**Finding a wanted density among crystals that contain nitrogen**

The aim is to find, among 10 crystals that contain nitrogen, a crystal whose density is 8.265 g/cm³ within 0.300 g/cm³. We use r2SCAN in VASP and calculate one candidate at a time. The mean atomic mass is already known for every candidate and is listed below.

| candidate | mean atomic mass (u) |
|---|---|
| Zr3NbW2N6 (Cm) | 68.19 |
| HfTi2V2N5 (R-3m) | 44.61 |
| VWCN (P3m1) | 65.20 |
| NbMo2N3 (P-6) | 54.47 |
| B3SbN4 (P-43m) | 26.28 |
| ScAl2GaN4 (P3m1) | 28.08 |
| Hf3Ti2TaN6 (C2/m) | 74.68 |
| W4N3 (I4/mmm) | 111.05 |
| KYCdN2 (P-4m2) | 53.69 |
| TaMoN2 (Imm2) | 76.23 |

For crystals that contain nitrogen, earlier results suggest that the mean atomic mass and the density tend to rise together. That helps in choosing which candidate to try. We start with Zr3NbW2N6, which gives 9.854 g/cm³. Since the value is too high, we move to NbMo2N3, which has a lower mean atomic mass (54.47 u). The result is 8.188 g/cm³. So this is the crystal that matches the target of 8.265 g/cm³, and the search ends.